Tuning the band gap of AlGa4As4P (R3m) by biaxial strain in the (0001) plane

Calculations with optB88-vdW in SIESTA 5.4.2 determine the biaxial strain in the (0001) plane at which the band gap of AlGa4As4P (R3m) comes to 0.63 eV, within 0.04 eV. Structures used here come from an earlier relaxation with PBEsol. Runs are available only at -2, -1, 0, +1 and +2 %.

The run at -1 % comes first and gives 0.96 eV.

This is too high, and one run does not show which way to go. A second run at -2 % gives 1.03 eV.

Because the last change moved away from the target, the next run goes to 0 % and yields 0.87 eV.

A straight line through the last two runs reaches the target at about +3.0 %. The nearest available setting, +2 %, gives 0.51 eV.

By a straight line through the two latest values, the target lies at about +1.3 %. At +1 %, the nearest setting, the result is 0.72 eV.

The search ends without a match. The target of 0.63 eV lies between the results for +1 % and +2 %, which are adjacent settings. Neither is within the tolerance. The nearer one is +1 %, with 0.72 eV, and linear interpolation puts the target at about +1.4 %.